### Searching among crystals of two elements for a wanted volume per atom

Our question: among 16 crystals of two elements, which one has a volume per atom of 26.176 Å³, to within 1.000 Å³? Each candidate is calculated separately with r2SCAN+SOC in the unnamed code.

Each candidate's mean atomic mass is known in advance and appears in the table.

| candidate | mean atomic mass (u) |
|---|---|
| In2O3 (R-3c) | 55.5 |
| TaN (P-62m) | 97.5 |
| CdTe (zinc blende) | 120.0 |
| InSb (zinc blende) | 118.3 |
| ZnSe (zinc blende) | 72.2 |
| GaN (rock salt) | 41.9 |
| BaTe (rock salt) | 132.5 |
| SnTe (rock salt) | 123.2 |
| ZrO2 (P4_2/nmc) | 41.1 |
| ZrO2 (C2/m) | 41.1 |
| InP (wurtzite) | 72.9 |
| GaSe (R3m) | 74.3 |
| GaP (zinc blende) | 50.3 |
| ZrO2 (fluorite) | 41.1 |
| CdF2 (fluorite) | 50.1 |
| GaAs (zinc blende) | 72.3 |

Earlier results for crystals of two elements show that those with a higher mean atomic mass mostly have a larger volume per atom. We can use this to guide our choice.

To begin, we take ZnSe, which gives 22.757 Å³.

Since the value falls short, we look for a higher mean atomic mass. GaSe has 74.3 u, and its result is 26.845 Å³.

This is within the tolerance of the target, so this crystal is the one we were looking for.